Searching crystals that contain chromium for a target net spin moment per atom

We look for a crystal with a net spin moment per atom of 0.89 μB, give or take 0.06 μB, among 10 crystals that contain chromium. The net spin moment per atom is computed for one candidate after another, with PBEsol in GPAW. Earlier calculations give the mean nearest-neighbour distance of each candidate, listed below.

```
candidate  structure  mean nearest-neighbour distance (Å)
HfCrN2         P-3m1                               2.1466
HfTaCrN3        Imm2                               2.1200
MnCrTe2         Pmma                               2.7603
CrFeCoAg       F-43m                               2.5776
RbCrCuN2       P-4m2                               2.1526
VCr2O4        spinel                               1.9725
Ti3Cr2N5        C2/m                               2.0499
Ta2CrN3          P-6                               2.0424
TiCrSe2        P-3m1                               2.5500
NbCrRu4N6      P-3m1                               2.0815
```

In earlier results for crystals that contain chromium, the ones whose mean nearest-neighbour distance is larger mostly have a net spin moment per atom that is larger, so the mean nearest-neighbour distance is a useful guide here.

We start with Ti3Cr2N5, which gives a net spin moment per atom of 0.38 μB.

Too low a value calls for a larger mean nearest-neighbour distance. The candidate RbCrCuN2, with 2.1526 Å, is calculated next and gives 0.39 μB.

That is too low, so a crystal with a larger mean nearest-neighbour distance is next: TiCrSe2, whose mean nearest-neighbour distance is 2.5500 Å. It gives 0.86 μB.

This is the crystal we were looking for, so the search stops here.